Finding the right band gap among crystals of space group P3m1

Here we search 10 crystals of space group P3m1 for a band gap of 3.9 eV. The tolerance is 0.1 eV. We calculate one candidate after the other with G0W0@PBE in ABINIT. Before these calculations, the structures had been relaxed with PBE.

We do not need to calculate the mean atomic mass. It is known for all candidates:

| candidate | mean atomic mass (u) |
|---|---|
| ZnBeSe2 | 58 |
| Al3Sb2As | 67 |
| ScAlN2 | 25 |
| Al2AsP | 40 |
| YScO3 | 36 |
| LaInS3 | 70 |
| Al2SbAs | 63 |
| YGaN2 | 47 |
| YAlGaN3 | 38 |
| Al3As2P | 44 |

Earlier results for crystals of space group P3m1 show that those with a higher mean atomic mass mostly have a smaller band gap. We use this to guide the choice.

First up is LaInS3, with a band gap of 2.3 eV. The result is too low. We move to a lower mean atomic mass and take ZnBeSe2 (58 u). It gives 3.1 eV. A straight line through the last two results puts the target at a mean atomic mass of about 46 u. Of the crystals left, YGaN2 comes nearest, at 47 u. It gives 1.3 eV. The result for YGaN2 moved away from the target. That goes against the rule of thumb. So the mean atomic mass is not all that counts. The search goes on. We are below the target. So we look for a lower mean atomic mass. ScAlN2, at 25 u, gives 3.9 eV. Target met: ScAlN2 comes out at 3.9 eV. In total we made four runs.